For Zn4Te3S (P-43m), find the biaxial strain in the (001) plane that gives a mean nearest-neighbour distance of 2.4767 Å, within 0.0007 Å. Method Stillinger-Weber, program LAMMPS. Runs are possible only at -2.4, -1.6, -0.8 and 0 %.

First run at 0 %: 2.4866 Å. The result so far is too high, and stretching a crystal usually moves its atoms apart. −1.6 % is therefore next and gives 2.4764 Å. The target of 2.4767 Å is met within tolerance, so the search stops here.